Task: among 12 crystals that contain beryllium, find one with a Young's modulus of 49.2 GPa, within 2.0 GPa. I compute one candidate at a time, using PET-MAD-S 1.6 in UPET 0.3.1.

Each candidate's mean nearest-neighbour distance, taken from earlier calculations, is shown below.

```
candidate              mean nearest-neighbour distance (Å)
Be2SiSnAs4 (I-4)                                    2.3179
BeCuSn2As4 (I-4)                                    2.3740
KBeN (Cmce)                                         2.0440
Be2PbP2 (P-3m1)                                     2.3871
CaBe2N2 (P-3m1)                                     1.8698
BeAgSb (P6_3mc)                                     2.4745
MgBe4Se4S (Imm2)                                    2.2458
Be2Cd2Te3Se (R3m)                                   2.4694
ZnBeGeSnP4 (Ama2)                                   2.2989
BeCd2SeS2 (Imm2)                                    2.2767
Be2InCuS4 (I-42m)                                   2.2025
NaBeAs (half-Heusler)                               2.5195
```

Among crystals that contain beryllium, a larger mean nearest-neighbour distance has mostly gone with a lower Young's modulus in earlier results. This guides my choice. The first calculation, for BeCd2SeS2, gives 67.8 GPa. Too high. Moving to a larger mean nearest-neighbour distance, the next choice is Be2SiSnAs4 (2.3179 Å), which yields 119.1 GPa. Be2SiSnAs4 went the wrong way, contrary to the rule of thumb. The mean nearest-neighbour distance does not decide everything. The search goes on. To lower the result, BeAgSb is tried, with a larger mean nearest-neighbour distance of 2.4745 Å. It gives 48.3 GPa. So this is the one, and I stop here.